Finding the share of O replaced by H that gives ZnO (zinc blende) the wanted maximum gap near the Fermi level

Question: at which share of O replaced by H does ZnO (zinc blende) reach a maximum gap near the Fermi level of 1.525 eV, to within 0.070 eV? The answer comes from SG4 calculations run in VASP 6.6.1. Runs exist for 0, 6.25, 12.5 and 25 % and for no other settings.

A first calculation at 25 % comes out at 1.960 eV.
An extreme setting was tried first. The value there is too high. Only one direction is left open. Setting 12.5 % is run next. It yields 1.525 eV.
That result is within the tolerance, which ends the search.